Screening crystals of space group C2/c for a target formation energy

Question: which of 12 crystals of space group C2/c has a formation energy of −0.857 eV/atom, within 0.100 eV/atom? The formation energy is calculated for one candidate at a time with PBE in VASP 6.6.1.

The table below lists the volume per atom of each candidate, taken from earlier calculations.

| candidate | volume per atom (Å³) |
|---|---|
| YNbO4 | 12.58 |
| TiMn2P12 | 14.94 |
| Zr2CN | 12.61 |
| Al2SiO5 | 8.69 |
| NaAlSi2O6 | 10.44 |
| ScTaO4 | 11.35 |
| Er2Cr2Al | 21.08 |
| Ta2NbC3 | 11.24 |
| Ni2MoP12 | 14.91 |
| CdNiSi2O6 | 11.47 |
| VMn2P12 | 14.52 |
| CrAsP3 | 15.92 |

Among crystals of space group C2/c, a larger volume per atom has mostly gone with a higher formation energy in earlier results, and the search uses this as a guide.

Run 1: Er2Cr2Al, with 0.130 eV/atom.

With the result too high, the search moves to CrAsP3, whose volume per atom is 15.92 Å³, a smaller value. It yields −0.183 eV/atom.

Too high. Moving to a smaller volume per atom, the next candidate is VMn2P12 (14.52 Å³), which gives −0.371 eV/atom.

The next choice follows a straight line through the last two results, which reaches the target at a volume per atom near 10.90 Å³. Nearest remaining is Ta2NbC3 (11.24 Å³), with −0.641 eV/atom.

The value is above target. A smaller volume per atom should help, so NaAlSi2O6 (volume per atom 10.44 Å³) was run next and gives −2.753 eV/atom.

Search status: closed without a match. Based on the results so far and the rule guiding the search, the wanted crystal should have a volume per atom between 10.44 Å³ and 11.24 Å³. None of the untried candidates falls in that range. The closest result was that of Ta2NbC3, at −0.641 eV/atom.